The objective was a minimum direct gap of 0.466 eV (tolerance 0.008 eV) for AlGaIn2As3P (Cm), adjusted through the biaxial strain in the (001) plane. Runs were done in the unnamed plane-wave code with PBEsol. Runs were restricted to -1.2, 0, +1.2 and +2.4 %.

The first run, at 0 %, gave 0.450 eV.

This was too low. With only one run, the direction was not yet known, so a second run was made at +2.4 %. It gave 0.275 eV.

The last step went the wrong way, so the next run was at −1.2 %, on the other side. It gave 0.471 eV.

At −1.2 %, the value of 0.471 eV was within tolerance, and the search ended after three runs.

The runs, interpolated, gave about −0.91 % as the setting for exactly 0.466 eV.